## Finding the strain along [100] under uniaxial stress that gives Sn2IF3 (Cmcm) a chosen mean nearest-neighbour distance

The task is to find the strain along [100] under uniaxial stress at which the mean nearest-neighbour distance of Sn2IF3 (Cmcm) reaches 2.4011 Å, within 0.0004 Å. We answer this with LDA calculations in SIESTA 5.4.2. Calculations are available only at the following settings: -0.5, 0, +0.5 and +1 %.

A first run at +0.5 % yields 2.3982 Å.

The value is too low. With only one run we cannot tell the direction, so we try +1 % next and get 2.3951 Å.

From a straight line through the last two points, the target should lie near +0.03 %. The nearest setting we can use is 0 %, and it gives 2.4012 Å.

The run at 0 % gives 2.4012 Å and so meets the target of 2.4011 Å. In total we needed three runs.